Energy above the bulk of PtSe2 (CdI2 type) as a function of number of layers

We want to know the number of layers at which PtSe2 (CdI2 type) has an energy above the bulk of 0.739 J/m², to within 0.001 J/m². The runs below were done with PBE+D3(BJ) in GPAW. Results can be looked up for the settings 1, 2, 3 and 5 layers, but not for any intermediate setting.

Starting at 3 layers, we obtain 0.737 J/m². That is too low, and one run alone does not show which way to go, so a second run is made at 5 layers. It gives 0.739 J/m². That is close enough to the target of 0.739 J/m², and the search ends after two runs.